Goal: find the pressure at which the bulk modulus of AgBr (rock salt) reaches 63 GPa, within 2 GPa. Calculations with PBEsol in VASP answer this. Runs are possible only at 0, 2, 4, 6 and 8 GPa.

At 0 GPa the result is 53 GPa. Since the first run was at the end of the range and already came out too low, the search can move in one direction only. 4 GPa gives 73 GPa.

A linear estimate from the last two runs points to about 2.0 GPa. The closest available setting, 2 GPa, gives 63 GPa. Target reached within the tolerance after three runs, so no further runs are needed.